Tuning the density of ScN (rock salt) by means of the biaxial strain in the (110) plane

At what biaxial strain in the (110) plane does the density of ScN (rock salt) reach 4.220 g/cm³, to within 0.008 g/cm³? This is answered with a series of HSE12 calculations in VASP 6.6.1. The permitted settings are fixed at -0.75, 0, +0.75 and +1.5 %, and no other values can be requested.

A first calculation at 0 % returns 4.318 g/cm³. At this point the result is too high. It is known that stretching a crystal usually lowers its density, so the search moves to +1.5 %, obtaining 4.217 g/cm³. This meets the target of 4.220 g/cm³ within the tolerance, which concludes the search.